## Effect of strain along [001] under uniaxial stress on the minimum direct gap of Si3Ge (Cmcm)

Calculations with r2SCAN in VASP 6.6.1 locate the strain along [001] under uniaxial stress that brings the minimum direct gap of Si3Ge (Cmcm) to 0.310 eV, within 0.020 eV. The computed data cover only the settings 0, +1.5, +3 and +4.5 %.

The first run, at 0 %, gives 0.761 eV. A value above the target at the outermost setting leaves settings on one side only. The next, +3 %, yields 0.509 eV. By a straight line through the two latest runs, the target lies at about +5.4 %, so +4.5 % is next, giving 0.308 eV. The result matches the target of 0.310 eV within the tolerance, so the search ends after three runs.